# Search over pressure for a target band gap of GeBi4Te7 (P-3m1)

Target: band gap of GeBi4Te7 (P-3m1) equal to 0.297 eV (tolerance 0.004 eV). Varied: pressure. Method: LDA, FLEUR. All structures had been relaxed beforehand using rVV10. The permitted settings are 0, 2, 4 and 6 GPa. No other values can be requested.

At 0 GPa, the first calculation yields 0.368 eV.

Result of the first run, at an extreme setting: too high. Settings on one side are therefore excluded, and 4 GPa is run next. It gives 0.298 eV.

With 0.298 eV at 4 GPa, the target of 0.297 eV is met after two runs.